Maximum zone-centre phonon frequency without LO shift as a selection criterion for crystals of three elements

The task is to find, among 12 crystals of three elements, one with a maximum zone-centre phonon frequency without LO shift of 115.4 cm⁻¹ to within 20.0 cm⁻¹. Candidates are calculated one by one with PET-OMat-S in UPET.

The mean atomic mass of each candidate is already known and is listed below.

```
candidate  structure  mean atomic mass (u)
Co4NiSi10       R-3m                    38
TiNb4N5         C2/m                    49
TaRu2W       Heusler                   142
Mg3SeS2       I4/mmm                    36
NiCuIr          P3m1                   105
Al7CuRu8      I4/mmm                    66
TlGeI3        P2_1/m                   132
CdSnSe2         R-3m                    97
Mg3ZnSe4       P-43m                    57
CoAuSn8         C222                   121
SrCaO2          Pnma                    40
Al2CuRh         P4mm                    55
```

Within crystals of three elements, earlier work shows that a lower maximum zone-centre phonon frequency without LO shift is mostly found together with a higher mean atomic mass, and candidates are chosen accordingly.

The first candidate is CoAuSn8, with a maximum zone-centre phonon frequency without LO shift of 183.0 cm⁻¹. With the result above the target, TaRu2W follows, having a mean atomic mass of 142 u, which is higher. Its result is 120.5 cm⁻¹. This crystal meets the target within the tolerance and is the one sought, found after two runs.